The electron affinity of sheets that contain oxygen: a screening for a specified value

The question is which of 10 sheets that contain oxygen has an electron affinity of 1.8 eV, within 0.2 eV. The electron affinity is calculated for one candidate at a time with r2SCAN+D3(BJ) in the unnamed plane-wave code.

Earlier calculations provide the band gap for every candidate. These values are given in the following table.

```
candidate,form,band gap (eV)
LuBiS2O,single layer,0.99
MgMn2O8,single layer,2.10
LaYI2O2,2 layers,4.10
ZnH2O2,3 layers,3.00
CaCl2O4,2 layers,3.11
LiHO,single layer,4.73
GaHO2,single layer,3.38
Sn2O3,single layer,2.41
MgSn2O3,single layer,2.50
V2O5,single layer,2.52
```

Earlier results for sheets that contain oxygen show that those with a larger band gap mostly have a smaller electron affinity. This guides the choice of candidates.

1. The first candidate is Sn2O3, with a calculated electron affinity of 3.2 eV.
2. To bring the result down, a candidate with a larger band gap is needed. The next calculation is for CaCl2O4, with a band gap of 3.11 eV, and gives 1.8 eV.

With this result inside the tolerance, the search identifies this crystal as the one sought.